The target is a volume per atom of 22.81 Å³ for AlGa2As2P (P3m1), to within 0.03 Å³. Runs with MACE-MPA-0 in MACE at different values of the biaxial strain in the (0001) plane are used to locate it. The available settings for this search are -1, -0.5, 0, +0.5 and +1 %, so the answer has to be taken from these alone.

The first run, at 0 %, gives 22.58 Å³. With the value too low, the choice of the next setting follows from the fact that stretching a crystal usually gives it more volume. Accordingly, +1 % is tried next, and it yields 22.90 Å³. From a straight line through the latest two values, the target falls at roughly +0.72 %. Running the nearest setting, +0.5 %, gives 22.74 Å³. The search ends without a setting inside the tolerance. The target of 22.81 Å³ falls between the results for +0.5 % and +1 %, which are adjacent among the available settings, yet both miss it. +0.5 % comes closest, with 22.74 Å³. Interpolating linearly between the two gives an estimate of about +0.72 %.